Finding the biaxial strain in the (100) plane that gives Lu4NbAlO10 (Cc) a target volume per atom

Runs with PBE in the unnamed plane-wave code are to find the biaxial strain in the (100) plane at which the volume per atom of Lu4NbAlO10 (Cc) is 13.75 Å³, within 0.03 Å³. Only -3.6, -2.4, -1.2 and 0 % are available as settings.

First run at 0 %: 14.45 Å³. Because stretching a crystal usually gives it more volume and the current value is too high, -2.4 % is tried next. It gives 14.07 Å³. A straight line through the last two runs reaches the target near -4.4 %. The nearest available setting is -3.6 %, which gives 13.76 Å³. The target of 13.75 Å³ is met within tolerance, so the search stops here.